**Screening crystals of space group Amm2 that contain tin by volume per atom**

Among 15 crystals of space group Amm2 that contain tin, we look for a volume per atom of 28.3 Å³, within 0.7 Å³. Calculations with PET-MAD-S 1.6 in UPET test the candidates one after another.

The mean atomic mass of each candidate is already known:

```
candidate	mean atomic mass (u)
Li8GeSnO8	21
GeSn4C3	73
MgCdSn2PbS5	74
Si22SnC	31
CaCdSn2	97
BaCdSn2	122
Si8GeSn6C	64
Ge4SnPb3	129
SnH5CI3N2	45
Ba2TiSnO6	54
Cu2AgSn	88
Si3Ge4Sn	62
SiGe4SnPb2	106
Si5Sn	43
SnPbO3	75
```

The choice is guided by earlier results. In crystals of space group Amm2 that contain tin, a higher mean atomic mass mostly comes with a larger volume per atom. We start with Li8GeSnO8. The result is 10.0 Å³. This falls short. A higher mean atomic mass should help, so SiGe4SnPb2 is tried. Its mean atomic mass is 106 u, its result 28.4 Å³. This is within the tolerance. It is the crystal we were looking for.